Which of the crystals of space group Pa-3 reaches the wanted minimum direct gap

Out of 11 crystals of space group Pa-3, one with a minimum direct gap of 3.449 eV is sought, within 0.200 eV. Each candidate is calculated in turn with LAK in VASP.

The known mean atomic masses of the candidates are listed below.

| candidate | mean atomic mass (u) |
|---|---|
| AlAs | 51 |
| GeO2 | 35 |
| PtAs2 | 115 |
| OsS2 | 85 |
| MgS2 | 29 |
| AlHO2 | 15 |
| MgSe2 | 61 |
| MgH2 | 9 |
| PtN2 | 74 |
| ScHO2 | 19 |
| OsTe2 | 148 |

Previous results for crystals of space group Pa-3 suggest a link: a higher mean atomic mass mostly comes with a smaller minimum direct gap. The choice of candidates follows this. The first calculation, for AlHO2, gives 6.659 eV. Too high. The search moves to a higher mean atomic mass and takes PtN2 (74 u). Its result is 1.735 eV. A straight line through the last two results puts the target at a mean atomic mass of about 53 u. Of the remaining candidates, AlAs comes nearest, with 51 u, and gives 1.021 eV. The rule of thumb fails for AlAs, whose result moved away from the target. The mean atomic mass is only part of the picture. The search goes on. Since the value is too low, ScHO2 is chosen next for its lower mean atomic mass, 19 u. It gives 4.666 eV. A straight line through the last two results reaches the target at a mean atomic mass near 30 u. Next is MgS2, closest at 29 u, which gives 3.330 eV. That settles it: this is the crystal that was looked for.